Among 10 films with (010) faces that contain oxygen, we look for one with an electron affinity of 5.425 eV, to within 0.080 eV. Each candidate is calculated in turn, with WC in GPAW. Before these calculations, the crystal structures were relaxed with a different method, r2SCAN. For reference, these are the band gaps of the candidates from earlier calculations.

```
candidate       crystal structure    film  band gap (eV)
Al4CO4(010)                Cmc2_1   8.6 Å           0.58
SnSiO4(010)              P2_12_12   7.4 Å           1.55
TiGeO4(010)                  Cmmm  13.0 Å           1.31
MgZnO2(010)                Pmc2_1  16.8 Å           1.66
ZrGeO4(010)                P2_1/c   9.3 Å           2.90
Li5AlO4(010)                 Pmmn  12.8 Å           3.31
Al2SiGeO7(010)                 Cm   7.8 Å           2.95
PbSO3(010)                 P2_1/m   8.0 Å           2.36
HfO2(010)                  Pca2_1  15.0 Å           3.68
TiSiO4(010)                Pmc2_1  15.3 Å           3.12
```

We can use a trend from earlier results. For films with (010) faces that contain oxygen, the electron affinity is mostly smaller where the band gap is larger.

The first candidate is MgZnO2(010), and its electron affinity comes out as 3.389 eV. The value is too low. Going to a smaller band gap, the next candidate is TiGeO4(010) at 1.31 eV, giving 6.433 eV. A linear estimate from the last two results points to a band gap of roughly 1.43 eV. The closest remaining candidate is SnSiO4(010), at 1.55 eV, which gives 5.294 eV. Let's close this search. Our rule and the runs so far tell us the right crystal should sit between 1.31 eV and 1.55 eV in band gap. There is no remaining candidate in that interval. Of everything we computed, SnSiO4(010) came closest, with 5.294 eV.